Mean nearest-neighbour distance of YGaN2 (P-4m2) as a function of pressure

At which pressure does the mean nearest-neighbour distance of YGaN2 (P-4m2) reach 2.032 Å, within 0.002 Å? Calculations with PET-MAD-S 1.6 in UPET are used to find out. Runs can be done only at 0, 2.5, 5 and 7.5 GPa, and at no other settings.

Run one is at 0 GPa and comes out at 2.066 Å.

The value so far is too high. Since pressure usually brings the atoms closer together, the next run uses 2.5 GPa, which gives 2.054 Å.

A linear estimate from the last two runs points to about 7.1 GPa. The closest setting we can use is 7.5 GPa, and it gives 2.032 Å.

That is within tolerance of the target, so the search stops here after three runs.